## Finding the share of Te replaced by S at which Te (Pm-3m) reaches a set lattice parameter a

The question is at which share of Te replaced by S the lattice parameter a of Te (Pm-3m) comes to 3.033 Å, within 0.030 Å. The runs use optB88-vdW in SIESTA. Runs are possible only at 0, 37.5, 75 and 100 %.

The search starts at 0 %. The result is 3.227 Å. Run 1 was at an end of the available range. The value was too high. The search continues on the one remaining side. Setting 37.5 % gives 3.021 Å. This lies within the tolerance. The search is complete after two runs. Interpolation between the runs puts exactly 3.033 Å at about 35.3 %.